We want the share of Li replaced by Na at which LiH2ClO (Cmcm) has a lattice parameter c of 8.44 Å, give or take 0.04 Å. To find it we run PBE calculations with the unnamed plane-wave code. We're limited here, because the only settings available for a run are 0, 25, 50, 75 and 100 %.

Beginning at 75 %, the result is 8.29 Å. Too low, but one run alone doesn't show the direction, so we try 100 % next and get 8.44 Å. So we have hit the target of 8.44 Å within the tolerance, and it took two runs in total.